## Search over biaxial strain in the (001) plane for a given effective hole mass of W4Se5S3 (Pm)

Which biaxial strain in the (001) plane brings the effective hole mass of W4Se5S3 (Pm) to 0.881 mₑ, within 0.008 mₑ? Calculations with MS2, done in VASP, settle this. Before these calculations, the structures had been relaxed with r2SCAN+D3(BJ). Runs are possible only at -1.6, -0.8, 0, +0.8 and +1.6 %.

The first run, at +1.6 %, gives 0.720 mₑ.

Run 1 was at an end of the available range. The value was too low. The search continues on the one remaining side. Setting +0.8 % gives 0.752 mₑ.

The last two runs define a straight line. It meets the target near -2.42 %. The closest setting is -1.6 %, which gives 0.883 mₑ.

This is close enough. The search stops.